Finding the pressure that gave NiAs (NiAs type) a set Fermi velocity

Task: find the pressure at which the Fermi velocity of NiAs (NiAs type) reached 6.041 ×10⁵ m/s, within 0.010 ×10⁵ m/s. Calculations were run with PBEsol in Quantum ESPRESSO 7.5. We could run the calculations at 0, 2, 4 and 8 GPa, and at no other settings.

Run 1 was made at 0 GPa and gave 5.766 ×10⁵ m/s. The first run had used a setting at one end of the range, and its result was too low. Only settings on one side were left, so 4 GPa came next. It gave 5.910 ×10⁵ m/s. From a straight line through the last two points, the target lay at about 7.6 GPa. At 8 GPa, the nearest available setting, the result was 6.044 ×10⁵ m/s. The result lay within the tolerance, so the search stopped there.